We search 12 crystals of space group R-3 that contain oxygen for one with an electronic permittivity of 4.19 to within 0.09. Candidates are calculated one after another using PBEsol in VASP 6.6.1.

Values of the minimum direct gap are already available for all candidates from earlier calculations and are summarized in the following table.

| candidate | minimum direct gap (eV) |
|---|---|
| Ga2O3 | 2.9 |
| Al6MoO12 | 2.5 |
| Mg3TeO6 | 3.3 |
| LuInO3 | 2.7 |
| KSbO3 | 3.0 |
| Ba2TaBiO6 | 2.5 |
| MgZrB2O6 | 4.4 |
| AlInO3 | 2.8 |
| MgCdC2O6 | 4.5 |
| ZnSiO3 | 4.1 |
| Mg6TeSO12 | 3.0 |
| Sr2TaBiO6 | 2.3 |

Earlier results for crystals of space group R-3 that contain oxygen show that those with a larger minimum direct gap mostly have a lower electronic permittivity. This tendency guides the choice among the candidates. We start with ZnSiO3, which gives 3.81. The value falls short of the target, so we turn to a smaller minimum direct gap and calculate Mg3TeO6 (3.3 eV), which yields 3.34. The result for Mg3TeO6 moved away from the target, against the rule of thumb, so the minimum direct gap is not all that counts. The search continues. With the result below the target, we continue with Al6MoO12, whose minimum direct gap is smaller at 2.5 eV. It gives 4.73. The last two results define a straight line that reaches the target at a minimum direct gap of about 2.8 eV. The nearest candidate still available is AlInO3, with 2.8 eV, and its result is 4.13. This crystal is therefore the one that was sought, and the search ends after four runs.